Calculations with MEAM in LAMMPS are used to find the biaxial strain in the (110) plane at which the in-plane stress of Fe7Co4Ni3 (P4/mmm) equals −5.359 GPa to within 0.900 GPa. Calculations are restricted to the settings -2.4, -1.2, +1.2 and +2.4 %.

A first run at +2.4 % gives a value of 8.042 GPa. Status: the value is too high. It is known that more stretching needs more tensile stress. Setting +1.2 % lies on the side this indicates, and its result is 4.320 GPa. A straight line through the two latest points meets the target near −1.9 %, so −2.4 % is chosen. Result: −10.679 GPa. The last two runs, joined by a straight line, point to roughly −1.1 %. Run at −1.2 %: −4.975 GPa. The search ends here, since the result is close enough to the target. Total: four runs.